# Matching a formation energy specification within crystals that contain tantalum

This memo reports a search among 8 crystals that contain tantalum for one with a formation energy of −1.421 eV/atom, to within 0.050 eV/atom. Candidates are calculated one after another with r2SCAN using VASP 6.6.1. Below are the candidates with their mean nearest-neighbour distance, obtained in earlier calculations.

```
candidate,structure,mean nearest-neighbour distance (Å)
TiTa2Nb3N6,P3m1,2.21
TaAl3,I4/mmm,2.71
Ta3NbW2C6,P-62m,2.23
TaNb3PN3,Pm,2.28
TaNb2W3,P1,2.75
Ti2TaNbSi4,Pmm2,2.59
ScTaPb2O6,P4/mmm,2.14
TaNbW2,Pmmm,2.79
```

Among crystals that contain tantalum, a larger mean nearest-neighbour distance has mostly gone with a higher formation energy in earlier results, and the search uses this as a guide.

1. First up is TaNb3PN3, at −1.081 eV/atom.
2. Next, ScTaPb2O6, picked for its smaller mean nearest-neighbour distance of 2.14 Å because the last value was too high. It returns −2.582 eV/atom.
3. From the last two results, a linear estimate calls for a mean nearest-neighbour distance of roughly 2.25 Å. Next is Ta3NbW2C6, with 2.23 Å, returning −0.244 eV/atom.
4. Drawing a straight line through the last two points places the target near a mean nearest-neighbour distance of 2.18 Å. TiTa2Nb3N6 (2.21 Å) is nearest among those left and gives −1.413 eV/atom.

Since this crystal fits, the search stops after four runs.